At which pressure does the density of CoPtW2 (Pmm2) reach 18.54 g/cm³, within 0.02 g/cm³? Calculations with PBEsol in GPAW 26.7.0 answer this. Runs are available only at 0, 2, 4 and 8 GPa.

A first calculation at 4 GPa yields 18.65 g/cm³. Because pressure raises the density, a result that is too high points to 0 GPa. That run gives 18.42 g/cm³. From a straight line through the last two runs, the estimate is 2.1 GPa. The run at 2 GPa, nearest to it, gives 18.53 g/cm³. The result is within tolerance, which ends the search after three runs.

The runs described above, in sequence:

```
pressure (GPa)  density (g/cm³)
4                         18.65
0                         18.42
2                         18.53
```